**Search over biaxial strain in the (010) plane for the target density of ZrTi3O8 (C222)**

The goal is the biaxial strain in the (010) plane that brings the density of ZrTi3O8 (C222) to 4.171 g/cm³, with a tolerance of 0.007 g/cm³. The runs use rigid-ion Morse in LAMMPS. Our setup supports runs at -1.5, 0, +1.5 and +3 % only.

The search begins at +3 %, with a result of 4.037 g/cm³. Because stretching a crystal usually lowers its density, a result that is too low points to 0 % as the next setting. That run gives 4.133 g/cm³. From a linear estimate on the last two points, the target lies at about −1.2 %. The run at the nearest setting, −1.5 %, gives 4.168 g/cm³. The result matches the target of 4.171 g/cm³ within the tolerance, and the search stops after three runs.